# Finding the biaxial strain in the plane normal to [001] that gives MnPd (P4/mmm) the volume per atom I want

The question is at which biaxial strain in the plane normal to [001] the volume per atom of MnPd (P4/mmm) reaches 14.24 Å³, within 0.02 Å³, and PBEsol calculations in the unnamed code are used to find it. The calculations can only be done at -3.13, -1.97, -0.52 and 0 %, not at values in between.

Starting at -3.13 %, the calculation yields 14.19 Å³. The value so far is too low, and since stretching a crystal usually gives it more volume, the next setting to try is -0.52 %, which gives 14.38 Å³.

Following a linear estimate based on the last two runs, the target lies near -2.44 %. The nearest available choice, -1.97 %, gives 14.28 Å³. Since -3.13 % and -1.97 % are neighbours and their results fall on either side of 14.24 Å³, there is no setting left between them to try. Neither is within the tolerance, so the best we can report is -1.97 % with 14.28 Å³, along with a linear estimate of about -2.49 % for where the target would be reached.